### Selecting from crystals that contain magnesium by effective electron mass

We have 11 crystals that contain magnesium and want one with an effective electron mass of 0.31 mₑ, give or take 0.04 mₑ. The effective electron mass is calculated with PBEsol, using the unnamed plane-wave code, for one crystal at a time.

Before starting, it helps to look at what is already known. The band gap of each candidate has been calculated before and is given below.

| candidate | structure | band gap (eV) |
|---|---|---|
| Mg4Zn3CdTe8 | R3m | 1.273 |
| MgSiN2 | I-42d | 3.368 |
| SrMgMoPbO6 | I-4 | 2.081 |
| MgCdSe2 | P3m1 | 1.299 |
| MgZnCd2S4 | Pm | 1.646 |
| La2MgSiO6 | R-3 | 4.000 |
| Mg2Zn2SeS3 | P3m1 | 1.790 |
| Mg2Cd2Te3Se | C2 | 1.367 |
| MgZnC2N4 | P2/m | 1.919 |
| Mg2CdHg3S6 | Cm | 0.541 |
| MgHg2S3 | Imm2 | 0.536 |

Among crystals that contain magnesium, a larger band gap has mostly gone with a larger effective electron mass in earlier results. This tells us where to look first.

1. We begin with MgZnC2N4, which gives 0.60 mₑ.
2. Since we are above the target, we move to a smaller band gap. The candidate is Mg4Zn3CdTe8 (1.273 eV), and it gives 0.11 mₑ.
3. Fitting a straight line through the last two points, we aim for a band gap of about 1.537 eV. That leads us to MgZnCd2S4 (1.646 eV), which gives 0.17 mₑ.
4. Too low. We therefore choose Mg2Zn2SeS3, with a larger band gap of 1.790 eV, and obtain 0.18 mₑ.

After four runs, the search ends without a match. The results so far, together with the rule that guided the search, place the wanted crystal at a band gap between 1.790 eV and 1.919 eV, but none of the untried candidates falls in that range. The closest result was that of Mg2Zn2SeS3, at 0.18 mₑ.